Among 9 films with (100) faces that contain sulfur, I searched for the one whose ionisation energy is 5.624 eV, with a tolerance of 0.080 eV. I calculated the ionisation energy for each candidate in turn using HSE06 in VASP. Before these calculations, I had relaxed the crystal structures with r2SCAN. For each candidate, the band gap is known from earlier calculations, as shown in the following table.

| candidate | crystal structure | film | band gap (eV) |
|---|---|---|---|
| MgNb2S4(100) | Pnnm | 5.7 Å | 0.8 |
| ThSO(100) | P4/nmm | 9.8 Å | 2.9 |
| SnPbTeS(100) | Pmmn | 8.7 Å | 1.0 |
| GaInS3(100) | C2/m | 8.0 Å | 2.6 |
| CdHg4S5(100) | Imm2 | 4.2 Å | 2.2 |
| Zn5TeS4(100) | I-4m2 | 7.8 Å | 2.4 |
| Cd3SeS2(100) | Imm2 | 8.4 Å | 2.5 |
| InCd2CuS4(100) | I-42m | 8.5 Å | 2.0 |
| TlS(100) | I4/mcm | 7.7 Å | 2.1 |

Since earlier results for films with (100) faces that contain sulfur show that a larger band gap mostly means a higher ionisation energy, I used the band gap to decide where to look next. I started with MgNb2S4(100), which gave 4.437 eV. To bring the result up, I went to TlS(100), which has a larger band gap (2.1 eV). Its result was 6.299 eV. Since the result was above the target, I moved to a smaller band gap and tried InCd2CuS4(100) (2.0 eV), which gave 5.616 eV. I took this crystal as the answer, having made three runs.